### Target volume per atom for Cd4TeSe3 (Cm): search over share of Se replaced by S

The search looks for the share of Se replaced by S that brings the volume per atom of Cd4TeSe3 (Cm) to 27.82 Å³ within 0.10 Å³, using PBEsol calculations in VASP 6.6.1. The available settings are 0, 33.3, 66.7 and 100 %. Runs at other settings are not possible.

A first run at 0 % yields 29.68 Å³. Result of the first run, at the edge of the range: too high. The search therefore moves to the only side left and runs 66.7 %, obtaining 27.83 Å³. This is within the tolerance, so the search ends.